Calculations with r2SCAN in VASP 6.6.1 locate the pressure that brings the mean nearest-neighbour distance of PbTiO3 (P4mm) to 2.012 Å, within 0.002 Å. The computed data cover only the settings 0, 4, 8 and 16 GPa.

The first run, at 16 GPa, gives 2.028 Å.

With the first run at the end of the range already too high, the remaining candidates lie on one side. Of these, 4 GPa comes next and gives 2.013 Å.

As this lies within the tolerance, no further runs are needed. The search took two runs.